**Finding a crystal with a wanted maximum zone-centre phonon frequency without LO shift among crystals that contain oxygen**

Which of 12 crystals that contain oxygen has a maximum zone-centre phonon frequency without LO shift of 435.66 cm⁻¹, within 100.00 cm⁻¹? The maximum zone-centre phonon frequency without LO shift is calculated with r2SCAN+D3(BJ) in VASP, one candidate at a time. Earlier calculations supply the volume per atom for all candidates, which are listed here.

| candidate | structure | volume per atom (Å³) |
|---|---|---|
| NiO2 | CdI2 type | 9.7 |
| H10C15O2 | P-1 | 9.1 |
| HgH3CSO3 | C2/c | 12.2 |
| TaO2 | CdI2 type | 12.5 |
| ScHO2 | Cmc2_1 | 10.5 |
| Au2C2SN2O | Pm | 17.4 |
| TeO2 | Aea2 | 14.1 |
| V2O5 | P2_1/m | 11.2 |
| GaInO3 | Cmc2_1 | 12.3 |
| BiBrO | P4/nmm | 20.9 |
| HfO2 | CdI2 type | 13.7 |
| H4C9N2O | C2/m | 9.5 |

Earlier results for crystals that contain oxygen link volume per atom and maximum zone-centre phonon frequency without LO shift: where the volume per atom is larger, the maximum zone-centre phonon frequency without LO shift is mostly lower. This rule guides the search. First up is ScHO2, with a result of 3214.99 cm⁻¹. That lies above the target. Choosing a larger volume per atom leads to Au2C2SN2O, at 17.4 Å³, which gives 2294.92 cm⁻¹. That is too high, so a crystal with a larger volume per atom comes next: BiBrO, with 20.9 Å³. It gives 473.68 cm⁻¹. This crystal is the one that was looked for, so the search ends here.